## Target mean nearest-neighbour distance for Si9Ge5 (R3m): search over strain along [0001] under uniaxial stress

For Si9Ge5 (R3m), the strain along [0001] under uniaxial stress giving a mean nearest-neighbour distance of 2.366 Å within 0.001 Å is located by calculations with PET-MAD-S 1.6 in UPET. Calculations are available only at the following settings: -1.5, -0.75, 0, +0.75 and +1.5 %.

A first calculation at 0 % gives 2.377 Å.

It is known that stretching a crystal usually moves its atoms apart. As the value was too high, the search moved to −1.5 %, and the result was 2.366 Å. This is within the tolerance, and the search was stopped after two runs.